Search over strain along [001] under uniaxial stress for a set transverse strain in CaTiO3 (Pnma)

This brief seeks the strain along [001] under uniaxial stress that brings the transverse strain of CaTiO3 (Pnma) to 0.19 % within 0.03 %, using WC in SIESTA. The choice of setting is confined to -1, -0.5, +0.5 and +1 %.

The first run, at +0.5 %, gives −0.14 %. −1 % is chosen next because the value is too low and a crystal that is stretched in one direction usually shrinks across it. It gives 0.28 %. Drawing a straight line through the last two results gives about −0.68 %, so the next run is at −0.5 %, the nearest setting. It gives 0.14 %. The search ends without a match. The target of 0.19 % falls between the results for neighbouring settings −1 % and −0.5 %, yet both miss the tolerance. −0.5 % comes closest, with 0.14 %, and linear interpolation puts the target near −0.68 %.